### Matching a target elastic constant C33 within a set of crystals of space group P3m1

This page tracks a search through 13 crystals of space group P3m1 for an elastic constant C33 of 88 GPa within 4 GPa, with each candidate calculated separately in SIESTA 5.4.2 at the PBEsol+D3 level. Earlier calculations already give the mean nearest-neighbour distance of each candidate, as listed in the table below.

```
candidate  mean nearest-neighbour distance (Å)
GaAlN2                                    1.91
Al2SbAs                                   2.52
CdHgSeS                                   2.53
Zn3Te2Se                                  2.53
Zn2TeSe                                   2.49
Zn4TeS3                                   2.33
ZnCdTe2                                   2.69
Cd4TeS3                                   2.52
Al3SbAsP                                  2.45
Al4Se3S                                   2.42
Ga2TeSe                                   2.50
AlGa2As3                                  2.45
MgZnSe2                                   2.48
```

To pick candidates, we rely on what earlier results for crystals of space group P3m1 show: those with a larger mean nearest-neighbour distance mostly have a lower elastic constant C33. The first candidate is Al2SbAs, and its elastic constant C33 comes out as 135 GPa. The target lies below this value. The next crystal should have a larger mean nearest-neighbour distance, and ZnCdTe2, at 2.69 Å, is chosen. Its result is 89 GPa. This crystal meets the tolerance, and the search closes after two runs.